### Which biaxial strain in the (010) plane gives TiWO5 (Amm2) the wanted mean nearest-neighbour distance

Runs with PBEsol in CP2K 2026.2 determine at which biaxial strain in the (010) plane the mean nearest-neighbour distance of TiWO5 (Amm2) equals 1.8673 Å, within 0.0010 Å. The available runs cover -3, -2, -1 and 0 % and no other settings.

The first run, at 0 %, gives 1.8748 Å. Because stretching a crystal usually moves its atoms apart, a result that is too high points to -1 % as the next setting. That run gives 1.8671 Å. That is within the tolerance, which ends the search after two runs.